The aim is to find which of 14 crystals of space group C2/m has a mean nearest-neighbour distance of 2.442 Å, within 0.050 Å, calculating one candidate at a time with r2SCAN+rVV10 in VASP 6.6.1.

For all candidates the mean atomic mass is known in advance, as the table shows.

```
candidate	mean atomic mass (u)
Se	79
ZrSnS4	56
Hg3Bi2S2Cl8	91
Zn3Bi2S2Cl8	64
Cd3Bi2S2Cl8	74
NbMoS4	53
CoC2S2N2	25
Ti2TaSe6	83
PdP6H12O4	16
CrPS4	35
Ge2OF2	40
GeBiSbTe4	131
HfPtSe4	115
PtReS4	85
```

Earlier results for crystals of space group C2/m show that those with a higher mean atomic mass mostly have a larger mean nearest-neighbour distance. This guides the choice among the candidates.

1. The search begins with Cd3Bi2S2Cl8, which gives 2.604 Å.
2. Since the result is above the target, Zn3Bi2S2Cl8 is chosen next for its lower mean atomic mass of 64 u. Its result is 2.539 Å.
3. Joining the last two results by a straight line gives a mean atomic mass of about 49 u. NbMoS4, with 53 u, is nearest among those left and yields 2.422 Å.

With this result the crystal that was looked for has been found.